SrC2S2N2 (C2/c): finding the biaxial strain in the (001) plane that gives the wanted density

The task: find the biaxial strain in the (001) plane at which SrC2S2N2 (C2/c) has a density of 2.639 g/cm³, within 0.005 g/cm³. We use PBEsol in VASP 6.6.1 for each run. Pick from -3, -2, -1 and 0 %. Those are the only settings we can run.

First run: at 0 %, we get 2.603 g/cm³. With the value too low, we look to what we know: stretching a crystal usually lowers its density. This points to −1 %, which gives 2.639 g/cm³. That is within the tolerance, so the search stops here.